The target is a mean nearest-neighbour distance of 1.9982 Å for Mg2GeSnN4 (Pc), within 0.0010 Å. I varied the biaxial strain in the (001) plane and calculated each setting with PBE in VASP. At the moment the only settings I can compute are -1, 0, +1 and +2 %.

Starting at -1 %, I got 1.9757 Å. The current value is too low. The relevant fact here is that stretching a crystal usually moves its atoms apart. Following it, the next setting is 0 %. That run gives 1.9833 Å. The linear estimate from the last two runs is about +2.0 %. I used +2 %, the closest setting, and got 1.9980 Å. That is within the tolerance, so the search stops here.

The table below lists every run in the order it was done.

```json
[
  {"strain (%)": -1, "mean nearest-neighbour distance (Å)": 1.9757},
  {"strain (%)": 0, "mean nearest-neighbour distance (Å)": 1.9833},
  {"strain (%)": 2, "mean nearest-neighbour distance (Å)": 1.9980}
]
```